Calculations with SIESTA at the PBEsol level were used to find the biaxial strain in the (100) plane for which the volume per atom of Cr2AlB2 (Cmmm) lies within 0.010 Å³ of 9.140 Å³. Only a fixed set of settings could be run, namely -1, -0.5, 0, +0.5 and +1 %.

I began at 0 %, which gave 9.286 Å³. It is known that stretching a crystal usually gives it more volume. Because the current value was too high, this pointed to -1 % as the next setting, and the run there gave 9.141 Å³. With this value inside the tolerance, I ended the search, having made two runs.